### The electron affinity of ZnSnO3 (R-3) as a function of thickness of a film with (0001) faces

At what thickness of a film with (0001) faces does the electron affinity of ZnSnO3 (R-3) reach 5.25 eV within 0.05 eV? Runs with PBEsol in Quantum ESPRESSO settle this. Calculations are available only at 4.7, 9.4, 14 and 18.7 Å, so the answer must be chosen from these settings.

A first calculation at 9.4 Å yields 4.87 eV. This is too low, and one run does not show which way to go, so a second run follows at 4.7 Å. It gives 4.27 eV. That step moved away from the target. The search therefore turns to the other side, at 18.7 Å, and obtains 5.22 eV. The target of 5.25 eV is thereby reached within the tolerance, after three runs in total.